Among 9 crystals of three elements, the search looks for one with a band gap of 5.133 eV, within 0.200 eV. Each candidate is calculated separately with HSE06@PBE in GPAW. The crystal structures were relaxed beforehand with a different method, PBEsol. For all candidates, the mean atomic mass is known beforehand:

\begin{tabular}{lr}
\hline
candidate & mean atomic mass (u) \\
\hline
RbLiSe (P4/nmm) & 57 \\
Hf3GeO8 (P3) & 61 \\
ZrSi4C5 (I-4) & 26 \\
NaReO4 (I4\_1/a) & 46 \\
Cd3HgS4 (P-43m) & 83 \\
CdSb2O6 (P-31m) & 50 \\
ZnSiO3 (Ibam) & 28 \\
Ga5Sb4P (I-4) & 87 \\
Pb3Te2Se (P-6m2) & 159 \\
\hline
\end{tabular}

In crystals of three elements, the band gap is mostly smaller when the mean atomic mass is higher, as earlier results show. The search uses this trend to pick candidates.

1. The first candidate is Ga5Sb4P, with a band gap of 1.020 eV.
2. Since the value is below the target, a crystal with a lower mean atomic mass is chosen next. This is ZnSiO3, at 28 u, and it gives 5.449 eV.
3. Too high. The next candidate, NaReO4, has a higher mean atomic mass of 46 u and gives 5.157 eV.

The result is close enough to the target, and the search stops at this crystal.